Candidates: 11 crystals of space group P4/nmm. Target effective electron mass 0.67 mₑ ± 0.01 mₑ. One calculation per candidate, rev-vdW-DF2, Quantum ESPRESSO 7.5.

Candidates with their minimum direct gap, as calculated before:

| candidate | minimum direct gap (eV) |
|---|---|
| CaPbF4 | 4.26 |
| CdSnO2 | 1.32 |
| SrPbF4 | 4.24 |
| ZnGeO2 | 2.11 |
| TlF | 2.89 |
| BaGeCl4 | 2.93 |
| CaSnCl4 | 3.14 |
| SrSnF4 | 3.67 |
| BaSnO2 | 2.31 |
| BiIO | 1.73 |
| BaPbF4 | 4.15 |

Among crystals of space group P4/nmm, those with a larger minimum direct gap have mostly had a larger effective electron mass in earlier results, so the search uses minimum direct gap as a guide.

The first candidate, TlF, gives 0.36 mₑ.

To bring the result up, CaPbF4 is calculated next, with a larger minimum direct gap of 4.26 eV. It gives 0.66 mₑ.

That meets the target of 0.67 mₑ, so this crystal is the one looked for. Stopped after two runs.